Among 10 crystals that contain tin, one is to be found whose longitudinal speed of sound equals 5.244 km/s within a tolerance of 0.090 km/s. The candidates are calculated one after another, with PET-MAD-S 1.6 in UPET 0.3.1. The following values of the mean nearest-neighbour distance are available from earlier calculations.

```json
[
  {"candidate": "Cu3Ag2PdSn2 (Pm)", "mean nearest-neighbour distance (Å)": 2.72},
  {"candidate": "Sn4Te3Se (Pm-3m)", "mean nearest-neighbour distance (Å)": 3.15},
  {"candidate": "Si4Ge4SnC (R3m)", "mean nearest-neighbour distance (Å)": 2.32},
  {"candidate": "Sn4Se5S3 (Cm)", "mean nearest-neighbour distance (Å)": 2.64},
  {"candidate": "CdSnPb2S4 (P4/mmm)", "mean nearest-neighbour distance (Å)": 2.91},
  {"candidate": "ZnSnSbAs (I2_12_12_1)", "mean nearest-neighbour distance (Å)": 2.56},
  {"candidate": "BeCdSn2P4 (I-4)", "mean nearest-neighbour distance (Å)": 2.34},
  {"candidate": "Sn8Pb2Te5Se5 (Cm)", "mean nearest-neighbour distance (Å)": 2.99},
  {"candidate": "CaSn3Se4 (Pm-3m)", "mean nearest-neighbour distance (Å)": 3.01},
  {"candidate": "Ge5SnN8 (F-43m)", "mean nearest-neighbour distance (Å)": 1.96}
]
```

For crystals that contain tin, earlier results indicate that the longitudinal speed of sound is mostly lower where the mean nearest-neighbour distance is larger. This trend is used in choosing the next candidate.

The search is begun with Sn4Te3Se, for which 3.328 km/s is obtained. As the result is too low, Cu3Ag2PdSn2 is taken next, its mean nearest-neighbour distance of 2.72 Å being smaller. The calculation gives 3.840 km/s. A value below the target calls for a crystal with a smaller mean nearest-neighbour distance. The choice falls on BeCdSn2P4 (2.34 Å), which yields 5.191 km/s. Since the target of 5.244 km/s is met within the tolerance, this crystal is taken as the answer.